Calculations with PBEsol in VASP 6.6.1 are used to find the pressure at which the maximum zone-centre phonon frequency without LO shift of ZrHfO4 (P-4m2) equals 663.45 cm⁻¹ to within 2.00 cm⁻¹. The available settings are limited to 0, 2.5, 5 and 10 GPa, and no runs are possible in between.

The first run, at 0 GPa, gives 655.97 cm⁻¹. Setting 5 GPa was chosen next. The first run, at the end of the available range, had given a value below the target, which leaves only settings on one side. The run with 5 GPa gives 675.39 cm⁻¹. Fitting a straight line to the last two results puts the target near 1.9 GPa. A run at 2.5 GPa, the nearest available setting, yields 663.90 cm⁻¹. That meets the target of 663.45 cm⁻¹ within the set tolerance, so no further runs are needed.